A target density of 7.78 g/cm³, with a tolerance of 0.02 g/cm³, is set for Nd2NiO4 (I4/mmm). The required pressure is located by calculations with PBE in the unnamed plane-wave code. No settings other than 0, 3, 6 and 9 GPa can be used for runs.

The first run, at 0 GPa, gives 7.64 g/cm³.

The value obtained so far is too low. Since pressure raises the density, 3 GPa was run next, and 7.79 g/cm³ was obtained. The result is close enough to 7.78 g/cm³, so the search is ended. In total, two runs were made.